We search 11 single layers for one with an effective hole mass of 2.17 mₑ, within 0.10 mₑ, computing candidates one by one with LDA in VASP 6.6.1. Structural relaxation was done separately, with PBE+D3(BJ).

Known values of the band gap, taken from earlier calculations, are given for all candidates in the table.

| candidate | band gap (eV) |
|---|---|
| ZrSnSe3S | 0.680 |
| As4Se3S3 | 0.793 |
| MgSn3O4 | 2.505 |
| WMoSe3S | 1.530 |
| W3Se2S4 | 1.838 |
| GaTlTeSe | 1.172 |
| CuTe2Cl | 0.860 |
| Bi3SbTe6 | 0.834 |
| GaInSeS | 1.200 |
| InSe | 1.526 |
| AlAgCl4 | 3.004 |

Guiding the search is a trend seen earlier in single layers, whose members with a larger band gap mostly show a larger effective hole mass.

The first candidate is As4Se3S3, with an effective hole mass of 0.40 mₑ. Too low. Moving to a larger band gap, we try W3Se2S4 (1.838 eV) and get 0.46 mₑ. With the result too low, we turn to AlAgCl4, which has a larger band gap (3.004 eV). Result: 2.16 mₑ. This crystal is the one sought, so the search ends after three runs.